Calculations with PBEsol, performed in Quantum ESPRESSO, are used to determine the share of Li replaced by Cs at which LiF (rock salt) attains a lattice parameter a of 5.48 Å, to within 0.10 Å. The set of settings at which calculations were possible is limited to 0, 25, 50, 75 and 100 %.

Calculated at 75 %, the value is 5.76 Å. The result exceeds the target, but one run alone does not show which way to move. A second run at 100 % gives 5.95 Å. The last step moved the value away from the target, so the next calculation is made on the other side, at 50 %. It gives 5.50 Å. This lies within the tolerance around the target of 5.48 Å, and the search ends after three runs.